We want to find the biaxial strain in the (0001) plane at which SiGeO4 (P321) has an in-plane stress of -1.313 GPa, within 0.100 GPa. To find it, we use calculations with PBEsol, carried out in Quantum ESPRESSO 7.5. Calculations are available only at the following settings: -2, -1, +1 and +2 %.

We start at +1 % and obtain 0.616 GPa.
The value so far is too high. Since more stretching needs more tensile stress, the next setting should lie on the side this indicates, so we try -1 %. It gives -0.654 GPa.
If we draw a straight line through the last two results, it meets the target near -2.0 %. We run at -2 %, the closest setting available, and obtain -1.382 GPa.
The search therefore ends after three runs, since the result is within the tolerance.